Which biaxial strain in the (001) plane gives SiGe3 (P-4m2) the volume per atom we want?

The task is to find the biaxial strain in the (001) plane at which SiGe3 (P-4m2) has a volume per atom of 21.44 Å³, within 0.04 Å³, using PBEsol calculations in the unnamed code. Here the choice is restricted: a run can be set up at -3, -2, -1 and 0 %, but nowhere else.

To begin with, a calculation at 0 % yields 22.01 Å³. The result so far is too high, and physics points the way: stretching a crystal usually gives it more volume. Moving accordingly to -1 % gives 21.73 Å³. Drawing a straight line through the last two results points to roughly -2.0 %. The closest setting on offer, -2 %, yields 21.46 Å³. That is within the tolerance, so the search ends after three runs.